The question here is at which biaxial strain in the (0001) plane the mean nearest-neighbour distance of Ga3In2N5 (R3m) comes within 0.001 Å of 1.997 Å. I answered it with SevenNet-0+D3(BJ) calculations in SevenNet. Only the settings -3.6, -2.4, -1.2 and 0 % are open to calculation here.

My first run was at -2.4 %, and the result is 1.986 Å. So far the value is too low. Since stretching a crystal usually moves its atoms apart, I moved to 0 %, which gives 1.997 Å. The result meets the target of 1.997 Å within the tolerance, so the search ends after two runs.